Calculations with LDA, run in SIESTA 5.4.2, are used to find the pressure at which CuBiH4 (Cmmm) has a mean nearest-neighbour distance of 1.720 Å to within 0.002 Å. Only the following settings can be calculated: 0, 1, 2, 3 and 4 GPa.

A first run at 1 GPa yields 1.745 Å. So far the value is too high. It is known that pressure usually brings the atoms closer together. Accordingly, 3 GPa is tried next and gives 1.721 Å. The search ends at 3 GPa: 1.721 Å, within tolerance, after two runs.